For SiC (Pmm2), the biaxial strain in the (010) plane is adjusted until the calculated mean nearest-neighbour distance lies within 0.0010 Å of 1.8324 Å. All runs use PBE in VASP. Only the settings -1.2, 0, +1.2 and +2.4 % can be computed.

The first run, at 0 %, gives 1.8255 Å. It is known that stretching a crystal usually moves its atoms apart. With the present value too low, the next run uses +1.2 % and gives 1.8326 Å. The deviation from 1.8324 Å is within the tolerance. The search is complete after two runs.